Goal: a minimum direct gap of 1.13 eV, within 0.05 eV. Candidates: 11 crystals that contain germanium. Method: LDA in FLEUR, one candidate per run. The crystal structures were relaxed beforehand with a different method, rev-vdW-DF2. For every candidate, the mean atomic mass is already available:

| candidate | structure | mean atomic mass (u) |
|---|---|---|
| GeSe | wurtzite | 75.80 |
| Y2Ge2Te5 | P-3m1 | 106.79 |
| Ge4Se3S | Pmm2 | 69.94 |
| GeBi2Sb2S7 | P-3m1 | 79.88 |
| YGe2SbTe5 | P3m1 | 110.44 |
| MgGeO2 | P4mm | 32.23 |
| GeSnSe2 | Pmn2_1 | 87.32 |
| GeSb2Te3S | R3m | 104.43 |
| GeSnBi4S8 | C2/m | 91.70 |
| GeSn3O4 | Cm | 61.59 |
| GeSnS2 | Pmn2_1 | 63.86 |

Among crystals that contain germanium, earlier results link mean atomic mass and minimum direct gap. A higher mean atomic mass mostly means a smaller minimum direct gap. We pick candidates on that basis.

Start with GeSnSe2. The result is 0.77 eV. This is too low, so we need a lower mean atomic mass. Ge4Se3S has 69.94 u. Its result is 0.62 eV. The rule of thumb did not hold for Ge4Se3S. Its result moved away from the target. The mean atomic mass is not all that counts. The search goes on. Since the result lies below the target, we turn to a crystal with a lower mean atomic mass, namely GeSn3O4 (61.59 u), which yields 1.65 eV. A linear estimate from the last two results gives a mean atomic mass of about 65.81 u. The closest remaining candidate is GeSnS2 (63.86 u). Its result is 1.09 eV. The result meets 1.13 eV. This is the crystal we sought, found after four runs.